# The minimum direct gap of crystals that contain germanium: a search for a wanted value

The task is to find, among 12 crystals that contain germanium, a crystal with a minimum direct gap of 4.16 eV, within 0.10 eV. We calculate the minimum direct gap for one candidate after another, with r2SCAN in GPAW. The following table gives the formation energy for each candidate, as obtained in earlier calculations.

| candidate | structure | formation energy (eV/atom) |
|---|---|---|
| SiGe2Sn | Pmm2 | 0.0903 |
| ZnGeO3 | R-3 | -1.7588 |
| Ge3Te2Se | C2/m | -0.0377 |
| Li2MgGeSe4 | I-42m | -1.0457 |
| ZnGeN2 | R-3m | 0.1004 |
| Si11Ge | Cm | 0.0197 |
| GeBi2Te2S2 | Cm | -0.1602 |
| Zr6TiGeO16 | C2 | -3.4582 |
| CsGeI3 | R3m | -1.0957 |
| GeSn3Se4 | R3m | -0.3450 |
| Ag2GePbSe4 | Ama2 | -0.3474 |
| Ge7C5 | R3 | 0.5431 |

Earlier results for crystals that contain germanium show that those with a higher formation energy mostly have a smaller minimum direct gap. We use this to guide the choice of candidates.

We begin with Si11Ge, which gives 0.85 eV. Since the value is too low, the next candidate should have a lower formation energy. We take Zr6TiGeO16, with -3.4582 eV/atom, which gives 4.10 eV. With this, the target of 4.16 eV is met, and the search among the crystals ends.